Which of the crystals of space group I4/m that contain oxygen has the wanted minimum direct gap

Problem: which of 10 crystals of space group I4/m that contain oxygen has a minimum direct gap of 5.0 eV, to within 0.1 eV? We calculate the minimum direct gap with r2SCAN in VASP, one candidate at a time. Before starting, it helps to collect what earlier calculations tell us about the formation energy of each candidate:

| candidate | formation energy (eV/atom) |
|---|---|
| Sr2ZrPbO6 | -2.79 |
| Sr2HfTiO6 | -3.60 |
| Sr2SnPbO6 | -2.21 |
| Sr2ZrSnO6 | -3.09 |
| NbPb2BiO6 | -1.83 |
| Sr2HfSnO6 | -3.14 |
| Sr2TaInO6 | -3.00 |
| Ca2NbBiO6 | -2.62 |
| PbTiO3 | -2.58 |
| Sr2TiSnO6 | -3.01 |

What we know from crystals of space group I4/m that contain oxygen is that a higher formation energy tends to come with a smaller minimum direct gap. The choice of candidates follows from this.

Our first candidate, Sr2ZrPbO6, gives 2.9 eV.

The result is below target, so Sr2HfSnO6, with a lower formation energy of -3.14 eV/atom, is next. It gives 5.0 eV.

This crystal matches the target of 5.0 eV, and the search ends after two runs.